Progress on matching a set effective electron mass among crystals that contain oxygen

Our aim was to identify, among 15 crystals that contain oxygen, a crystal with an effective electron mass of 2.525 mₑ to within 0.090 mₑ. Each candidate's effective electron mass was calculated in turn with LDA+U in SIESTA. Before these calculations, the crystal structures had been relaxed with r2SCAN.

Previous calculations provide the band gap for all candidates, which are summarised in the table that follows.

```
candidate	band gap (eV)
HfPbO3 (cubic perovskite)	2.357
BaZrO3 (I4/m)	3.388
PbZrO3 (cubic perovskite)	2.238
MgTiO3 (P4mm)	3.203
SnO2 (P6_3/mmc)	1.234
HfTiO4 (Pc)	3.098
NiCO3 (R-3c)	2.770
HfSnO4 (Pnc2)	2.842
MgSnO3 (P4mm)	1.201
MgZrO3 (P4mm)	2.328
TiGe3O8 (C2/m)	1.947
SnSiO4 (I-4)	3.366
BaSnO3 (I4/m)	1.431
V2WMoO10 (P-4)	1.474
Sr2HfTiO6 (P4mm)	2.797
```

Within crystals that contain oxygen, earlier results show the band gap and the effective electron mass rising together for the most part, with a larger band gap mostly meaning a larger effective electron mass, and this informed the order of the search.

The first candidate was HfSnO4, whose effective electron mass came out as 0.430 mₑ. That was lower than wanted, so the search continued with SnSiO4, which has a larger band gap at 3.366 eV. Its result was 0.858 mₑ. Since the value lay below the target, the next candidate was BaZrO3, which has a larger band gap of 3.388 eV, and its calculation returned 2.598 mₑ. That matches the target of 2.525 mₑ, and the search was complete.